# Biaxial strain in its plane as a control on the electron affinity of ZnCd2Cl6 (single layer)

At which biaxial strain in its plane does the electron affinity of ZnCd2Cl6 (single layer) reach 3.28 eV, within 0.02 eV? I answer this question with calculations using r2SCAN+D3(BJ) in GPAW. The geometries come from an earlier relaxation with LDA. The available data are limited to the settings 0, +1.2, +2.4 and +3.6 %.

The run at +1.2 %, with which I began, gives 3.18 eV.
That is too low, but from one point alone I cannot tell which direction raises it. I therefore tried +2.4 % and obtained 3.28 eV.
The result falls within the tolerance, and two runs were enough to reach it.